We want to find the strain along [1-100] under uniaxial stress at which MoSeS (P-6m2) attains a minimum direct gap of 1.466 eV, to within 0.006 eV. This is done with a series of calculations using G0W0@PBEsol in VASP 6.6.1. Before these calculations, the crystal structures had been relaxed with a different method, namely PBE+D3(BJ). The calculations, however, can only be carried out at -2.4, -1.6, -0.8 and 0 %, and at no other settings.

The search opens with a run at 0 %, and the result is 1.380 eV. The first run already used a setting at one end of the available range, and its value came out too low. Only settings on one side of it are therefore left to try, so the search moves on to -1.6 %, which gives 1.470 eV. The result is close enough to the target value of 1.466 eV to fall within the tolerance, and the search is complete after two runs.